Which pressure brings the mean nearest-neighbour distance of BaSe (rock salt) to a set value?

We look for the pressure that brings the mean nearest-neighbour distance of BaSe (rock salt) to 3.290 Å, with a tolerance of 0.003 Å. Each run uses PET-OMat-S+D3(BJ) in UPET. Only the settings 0, 0.5, 1 and 2 GPa are available for runs.

The search begins at 1 GPa, which gives 3.277 Å. The current value is too low. From physics we know that pressure usually brings the atoms closer together, so 0 GPa is the sensible next choice. It yields 3.304 Å. Drawing a straight line through the last two results puts the target near 0.52 GPa. The run at 0.5 GPa, the nearest setting, gives 3.290 Å. This lies within the tolerance, so the search stops.

The table below lists every run described above, in the order in which they were made.

```
pressure (GPa)  mean nearest-neighbour distance (Å)
1                                             3.277
0                                             3.304
0.5                                           3.290
```